To determine at which biaxial strain in the (001) plane the maximum zone-centre phonon frequency without LO shift of Ge2CO2 (I-4m2) comes to 799.8 cm⁻¹ (within 1.0 cm⁻¹), we performed a series of PBE+D3(BJ) calculations with GPAW. Runs can be carried out only at -0.5, 0, +0.5 and +1 %, with no intermediate settings.

The search starts at +0.5 % with a result of 783.4 cm⁻¹. Being too low, this value called for a second run to establish the direction, and at 0 % we find 791.6 cm⁻¹.

According to a linear estimate from the last two runs, the target is reached at about -0.50 %. At -0.5 %, the closest available setting, we find 799.7 cm⁻¹. The result lies close enough to 799.8 cm⁻¹ to fall within the tolerance, and no further runs are needed.